At which strain along [0001] under uniaxial stress does the uniaxial stress of TaWN2 (P3m1) reach 3.165 GPa, within 0.600 GPa? Calculations with PBE in VASP answer this. Results can be obtained at -2, -1, +1 and +2 % only.

The search begins at +2 %, which gives 6.013 GPa.

So far the value is too high. It is known that more stretching needs more tensile stress. This points to -1 % as the next setting. The result is -2.874 GPa.

By a straight line through the last two results, the target lies at about +1.0 %. The nearest setting available is +1 %. There the result is 2.952 GPa.

This is within the tolerance. The search ends.